## The band gap on the k-point mesh of crystals of three elements and the search for a wanted value

This section searches 10 crystals of three elements for one with a band gap on the k-point mesh of 0.36 eV, to within 0.05 eV. Candidates are calculated one at a time with PBE+U in VASP 6.6.1. Zero stands for any gap under 0.1 eV. The following table gives the mean atomic mass of each candidate, which is known beforehand.

```json
[
  {"candidate": "MnInF4", "structure": "I4/mcm", "mean atomic mass (u)": 41},
  {"candidate": "EuEr2Pt2", "structure": "P4/mbm", "mean atomic mass (u)": 175},
  {"candidate": "Eu3Ga2As4", "structure": "C2/c", "mean atomic mass (u)": 99},
  {"candidate": "LiEuPb", "structure": "P6_3mc", "mean atomic mass (u)": 122},
  {"candidate": "EuPt2B2", "structure": "C2/c", "mean atomic mass (u)": 113},
  {"candidate": "GdCo9Si4", "structure": "I4/mcm", "mean atomic mass (u)": 57},
  {"candidate": "V2TlO5", "structure": "Pmn2_1", "mean atomic mass (u)": 48},
  {"candidate": "SrCr2O5", "structure": "C2/m", "mean atomic mass (u)": 34},
  {"candidate": "K4Co3O5", "structure": "P-1", "mean atomic mass (u)": 34},
  {"candidate": "KMn2F7", "structure": "Cmmm", "mean atomic mass (u)": 28}
]
```

The choice was guided by a trend seen in earlier results for crystals of three elements, namely that a higher mean atomic mass mostly comes with a smaller band gap on the k-point mesh.

The search begins with EuEr2Pt2, for which the calculation gives 0.00 eV. Since the result lies below the target, the next candidate should have a lower mean atomic mass. This is LiEuPb, with 122 u, and its calculation gives 0.00 eV. As this is below the target, the next candidate is Eu3Ga2As4, whose mean atomic mass of 99 u is lower. Its calculation yields 0.34 eV. With 0.34 eV, Eu3Ga2As4 meets the target of 0.36 eV, and the search ends after three runs.